Finding the share of S replaced by Se at which Cd3CoS4 (Amm2) reaches a chosen volume per atom

The task is to find the share of S replaced by Se at which Cd3CoS4 (Amm2) has a volume per atom of 25.66 Å³, to within 0.20 Å³, using calculations with PET-OMat-S in UPET. Keep in mind that runs are available only at 0, 25, 50, 75 and 100 %, so the answer has to be one of these values.

A first run at 0 % gives a value of 24.02 Å³. Run one took an extreme setting and fell short. Settings on one side are all that is left. Trying 25 % gives 24.85 Å³. The linear estimate based on the last two runs is about 49 %. Since 50 % is the nearest setting we have, we run there and find 25.75 Å³. That is close enough to the target of 25.66 Å³, and the search stops after three runs.